Finding the wanted volume per atom among crystals of space group Imm2 that contain tellurium

Which of 8 crystals of space group Imm2 that contain tellurium has a volume per atom of 26.19 Å³, to within 0.30 Å³? I answer it with HSE06 in the unnamed code, one candidate after another. The table below lists the mean atomic mass of each candidate, which is already known.

| candidate | mean atomic mass (u) |
|---|---|
| Mg2CdHg2Te5 | 120.0 |
| Zn4BeTe2Se3 | 76.3 |
| Cd4HgTe4Se | 124.0 |
| Cu2SiTe3 | 89.7 |
| Ag2GeTeS2 | 80.0 |
| Cu2GeTe3 | 97.1 |
| Zn4CdTe4Se | 96.3 |
| Zn4CdTeSe4 | 81.7 |

The choice follows a trend from earlier results for crystals of space group Imm2 that contain tellurium: a higher mean atomic mass mostly comes with a larger volume per atom.

1. Zn4BeTe2Se3 goes first, at 24.09 Å³.
2. Too low, so I move to a higher mean atomic mass. Zn4CdTeSe4 has 81.7 u and comes out at 25.36 Å³.
3. The linear estimate from the last two results points to a mean atomic mass of about 85.2 u. Cu2SiTe3 is nearest among those left, with 89.7 u, and comes out at 26.31 Å³.

This lies within the tolerance, so the search ends with this crystal after three runs.